Calculations with LDA in CP2K 2026.2 were used to establish at which biaxial strain in the (001) plane the volume per atom of GaCuSe2 (I-42d) comes to 21.240 Å³, with a tolerance of 0.030 Å³. The runs are restricted to the settings -1.6, -0.8, 0, +0.8 and +1.6 %.

The search was started at 0 %, where a value of 21.104 Å³ was obtained. Because stretching a crystal usually gives it more volume, a result that is too low indicates on which side the next setting lies. +1.6 % was therefore run, giving 21.364 Å³. Joining the last two results by a straight line puts the target at roughly +0.84 %. At +0.8 %, the nearest available setting, the result was 21.236 Å³. With this result inside the tolerance, the search was concluded after three runs.